The question is which pressure brings the lattice parameter a of GeSn3O4 (Cm) to 4.7387 Å, within 0.0100 Å. Calculations with rev-vdW-DF2 in VASP answer it. Runs are available only at 0, 1.5, 3 and 6 GPa.

Starting at 0 GPa, the calculation gives 5.0247 Å. The result so far is too high, and pressure usually shortens the lattice parameters. This points to 3 GPa, which gives 4.8370 Å. From a straight line through the two latest results, the target is expected near 4.6 GPa. At 6 GPa, the nearest setting available, the result is 4.7418 Å. The run at 6 GPa meets the target of 4.7387 Å with 4.7418 Å, after three runs.